Target: a maximum zone-centre phonon frequency without LO shift of 237.2 cm⁻¹, within 6.0 cm⁻¹, among 12 crystals with the half-Heusler structure. Candidates are run one by one with PET-OMat-S in UPET.

For each candidate, the bulk modulus from earlier calculations is as follows.

| candidate | bulk modulus (GPa) |
|---|---|
| VFeSb | 150 |
| NbFeBi | 164 |
| TaAlPt | 165 |
| ZrNiGe | 139 |
| ScNiSb | 104 |
| MgAgSn | 53 |
| AlCoCu | 120 |
| CeCuBi | 63 |
| TaCoSn | 166 |
| AlGaAu | 84 |
| LaPtSb | 86 |
| CoSiGe | 147 |

Earlier results for crystals with the half-Heusler structure show that those with a higher bulk modulus mostly have a higher maximum zone-centre phonon frequency without LO shift. This guides the choice here.

1. Calculated first, CeCuBi has a maximum zone-centre phonon frequency without LO shift of 144.1 cm⁻¹.
2. That is too low, so a crystal with a higher bulk modulus is next: ZrNiGe, at 139 GPa. It gives 245.0 cm⁻¹.
3. A linear estimate gives a bulk modulus of about 133 GPa. The closest remaining candidate is AlCoCu, at 120 GPa, with 299.3 cm⁻¹.
4. The rule of thumb fails for AlCoCu, whose result moved off target. Since bulk modulus is not all that counts, more candidates follow. With the result above the target, AlGaAu is chosen for its lower bulk modulus of 84 GPa. It gives 207.5 cm⁻¹.
5. The last two results, on a straight line, call for a bulk modulus near 96 GPa. ScNiSb comes closest with 104 GPa and gives 239.8 cm⁻¹.

This is the crystal that was sought, and the search ends.